Which of the crystals of space group P-62m has the wanted density of states near the Fermi level

Which of 8 crystals of space group P-62m has a density of states near the Fermi level of 0.34 states/eV per atom, within 0.04 states/eV per atom? The density of states near the Fermi level is calculated for one candidate at a time, with PBE in ABINIT 10.8.3. The structures come from an earlier relaxation with PBEsol. Each candidate's mean atomic mass is known in advance. It is given below.

```
candidate  mean atomic mass (u)
Sc6CoTe2                     65
HfMnB                        81
HfCoB                        83
Sc6NiTe2                     65
Sc6FeSb2                     63
HfFeB                        82
Sc6VTe2                      64
HfRuB                        97
```

We choose by mean atomic mass. For crystals of space group P-62m, a higher mean atomic mass has mostly gone with a lower density of states near the Fermi level.

We begin with HfMnB and get 0.61 states/eV per atom.

This is too high, so we need a higher mean atomic mass. HfCoB has 83 u. Its result is 0.34 states/eV per atom.

The result meets 0.34 states/eV per atom. This is the crystal we sought, found after two runs.